### Search over biaxial strain in the (001) plane for a chosen volume per atom of Li2CdSiO4 (C2/m)

The target is a volume per atom of 9.83 Å³ for Li2CdSiO4 (C2/m), with a tolerance of 0.03 Å³. The setting varied is the biaxial strain in the (001) plane. Each run uses PBEsol in VASP. Calculations are available only at -2.4, -1.2, 0, +1.2 and +2.4 %.

The search starts at 0 %. The result is 9.66 Å³.

A result that is too low calls for a change of setting. The change is chosen because stretching a crystal usually gives it more volume. +1.2 % is taken next. It yields 9.83 Å³. This value is close enough to the target. The search is complete.